Tuning the mean nearest-neighbour distance of HfSn3O8 (Cmmm) by biaxial strain in the (100) plane

The biaxial strain in the (100) plane giving a mean nearest-neighbour distance of 2.0532 Å ± 0.0020 Å for HfSn3O8 (Cmmm) is sought. Runs are made with MACE-MPA-0+D3(BJ) in MACE. The available settings are limited to -2.25, -1.5, -0.75 and 0 %.

Starting at 0 %, a value of 2.0746 Å is found.

The value so far is too high. Since stretching a crystal usually moves its atoms apart, the next setting was taken on the side this indicates: -1.5 %, which gave 2.0541 Å.

This meets the target of 2.0532 Å within the tolerance. No further runs were made.